The search covers 11 crystals that contain gallium, of which one with a band gap of 4.29 eV, to within 0.20 eV, is required. Each candidate is calculated individually with PBE in Quantum ESPRESSO 7.5.

Previous calculations supply the following values of the volume per atom for the candidates.

```
candidate	structure	volume per atom (Å³)
SrLi3GaTe4	P-43m	32.1
SrGaGeH	P3m1	19.6
LaGa3B4O12	R32	10.3
VGaCu4Se8	C2	22.9
MnGaNi2	I4/mmm	12.2
ZnGa2O4	spinel	10.8
GaNiCuAu	F-43m	13.8
Ga3InSbAs3	Amm2	26.8
Ga4BiN3	P-4m2	16.1
Al3GaO6	R32	9.1
AlGa2B2P5	R3m	17.1
```

Previous results for crystals that contain gallium indicate that the band gap is mostly smaller where the volume per atom is larger. This relation informs the selection.

The first candidate is Al3GaO6, for which the band gap comes out as 4.58 eV. The result lies above the target. A candidate with a larger volume per atom is therefore selected, namely ZnGa2O4, at 10.8 Å³, and its calculation yields 2.37 eV. Drawing a straight line through the two most recent results, the target corresponds to a volume per atom of approximately 9.3 Å³. The closest remaining candidate is LaGa3B4O12, at 10.3 Å³, which gives 4.27 eV. This crystal thus satisfies the criterion, and the search ends here.